Calculations with PBEsol in VASP are used to find the biaxial strain in the (001) plane at which the volume per atom of VAlFe2 (Heusler) equals 11.37 Å³ to within 0.02 Å³. The search is confined to -1, -0.5, 0, +0.5 and +1 %, since runs are possible at these settings only.

Run 1 at −0.5 %: 11.13 Å³. The result so far is too low, and stretching a crystal usually gives it more volume. On that basis the search continues with +0.5 %, which returns 11.29 Å³.

The last two runs, joined by a straight line, point to roughly +1.00 %. Run at +1 %: 11.37 Å³. This agrees with the target within tolerance, which ends the search.